**Finding the pressure that gives Ta (bcc) a chosen Fermi velocity**

Here we search for one setting. What pressure brings the Fermi velocity of Ta (bcc) to 6.537 ×10⁵ m/s? We accept any result within 0.030 ×10⁵ m/s. The runs use PySCF with PBE. Keep in mind where the structures come from. They were relaxed earlier with PBEsol. The answer must come from the settings we can actually run. Those are 0, 4, 8, 12 and 16 GPa, and only those.

The first run is at 0 GPa. It gives 6.151 ×10⁵ m/s. We started at the extreme setting. The value was too low. So we can only move in one direction, and 8 GPa comes next. It gives 6.419 ×10⁵ m/s.

From a straight line through the last two results, we expect the target near 11.5 GPa. The nearest setting on offer is 12 GPa. There we get 6.545 ×10⁵ m/s. That is within the tolerance, so the search ends.